# Target minimum optical phonon frequency within crystals of space group R3m

Goal: find which of 9 crystals of space group R3m has a minimum optical phonon frequency of 107.2 cm⁻¹, within 4.0 cm⁻¹. The minimum optical phonon frequency is calculated for one candidate at a time with SevenNet-l3i5 in SevenNet 0.13.0.

The candidates, with bulk modulus as known from earlier calculations:

\begin{tabular}{lr}
\hline
candidate & bulk modulus (GPa) \\
\hline
Al3Ga2N5 & 184.6 \\
MgZn4Te2Se3 & 47.5 \\
ZrHf2SnS8 & 63.3 \\
In2CO & 98.5 \\
Sn4TeS7 & 32.4 \\
AlBN2 & 252.1 \\
Si4SnC5 & 209.0 \\
Ga2CO & 131.2 \\
TaNbSiC & 178.6 \\
\hline
\end{tabular}

Earlier results for crystals of space group R3m show that those with a higher bulk modulus mostly have a higher minimum optical phonon frequency. This guides the choice. Starting with Sn4TeS7: 46.5 cm⁻¹. Since the value is too low, ZrHf2SnS8 is tried next for its higher bulk modulus of 63.3 GPa. It gives 28.7 cm⁻¹. The result for ZrHf2SnS8 moved away from the target, against the rule of thumb, so the bulk modulus is not all that counts. The search goes on. To raise the result, the next crystal has a higher bulk modulus: Ga2CO, at 131.2 GPa. Its calculation gives 109.2 cm⁻¹. That meets the target of 107.2 cm⁻¹: Ga2CO gives 109.2 cm⁻¹.